The goal is to find the pressure at which the lattice parameter b for In3Cu2 (C2/m) comes to 3.183 Å, within 0.006 Å. I ran r2SCAN calculations in the unnamed code at several settings. For reference, the setup only allows runs at 0, 2.5, 5 and 7.5 GPa.

At 7.5 GPa, the first calculation comes out at 3.110 Å. The current value is too low, and pressure usually shortens the lattice parameters. That makes 2.5 GPa the sensible next step. It gave 3.184 Å. That's within the tolerance, so the search is done. Between the calculated settings, interpolation puts exactly 3.183 Å at around 2.57 GPa.